We vary the share of Au replaced by Ni for AuSn (NiAs type). The goal is a maximum zone-centre vibration frequency of 241 cm⁻¹, within 6 cm⁻¹. The calculations use PBEsol in the unnamed code. The calculations can be done only at 0, 16.7, 50, 83.3 and 100 %.

The first run is at 50 %. It gives 230 cm⁻¹. Too low so far. A single run cannot show the direction. We therefore try 0 %, which gives 162 cm⁻¹.

The last step went the wrong way. So the next run is at 100 %, on the other side. It gives 264 cm⁻¹. A linear estimate from the last two runs points to about 77 %. We take the nearest setting, 83.3 %. The result is 258 cm⁻¹. No setting meets the tolerance. The neighbouring settings 50 % and 83.3 % bracket the target of 241 cm⁻¹. The closest result comes from 50 % and is 230 cm⁻¹. A straight line between the two results gives about 63 % for the target.